## Si3GeO8 (Immm): adjusting biaxial strain in the (001) plane to reach a prescribed density

Calculations with PBEsol, performed in Quantum ESPRESSO 7.5, are used to determine the biaxial strain in the (001) plane at which the density of Si3GeO8 (Immm) equals 4.72 g/cm³ to within 0.01 g/cm³. Calculations are available only at the following settings: 0, +0.75, +1.5 and +2.25 %.

A first calculation is made at +2.25 % and returns 4.60 g/cm³.

So far the value is too low. It is known that stretching a crystal usually lowers its density. The search therefore moves to +0.75 %, and the result is 4.72 g/cm³.

This agrees with the target of 4.72 g/cm³ within the tolerance, and the search ends after two runs.